### Searching among crystals that contain aluminium for a crystal with a chosen formation energy

Target for this search: a formation energy of -0.3996 eV/atom, within 0.0800 eV/atom, among 13 crystals that contain aluminium. Candidates are calculated in turn with PBE in Quantum ESPRESSO.

Each candidate's mean nearest-neighbour distance, taken from earlier calculations, appears in the following table.

```
candidate,mean nearest-neighbour distance (Å)
AlGa5Sb3As3 (P3m1),2.555
AlAgPt2Mo12 (P2/m),2.547
AlNi12Si2Ge (I4/mmm),2.470
Sc2AlN3 (I4/mmm),2.103
Nb2AlC (P6_3/mmc),2.358
AlGa2InAs2N2 (Pm),2.113
AlPb (R-3m),3.241
Al2TeO6 (P4_2/mnm),1.917
TiAlRuBiO6 (R3),1.964
AlNiCuPt (F-43m),2.575
AlBiO4 (P3_221),1.819
Al2CoAg (R3m),2.607
CaHfAl2O6 (Imm2),1.954
```

For crystals that contain aluminium, earlier results indicate that formation energy is mostly higher where mean nearest-neighbour distance is larger. The search uses this to pick candidates.

The first candidate is TiAlRuBiO6, with a formation energy of -1.8925 eV/atom.

Too low. Next is AlAgPt2Mo12, whose mean nearest-neighbour distance of 2.547 Å is larger, with a result of -0.0136 eV/atom.

Joining the last two results by a straight line gives a mean nearest-neighbour distance of about 2.427 Å. AlNi12Si2Ge, with 2.470 Å, is nearest among those left and yields -0.3957 eV/atom.

This crystal is the one that was looked for, and the search ends here.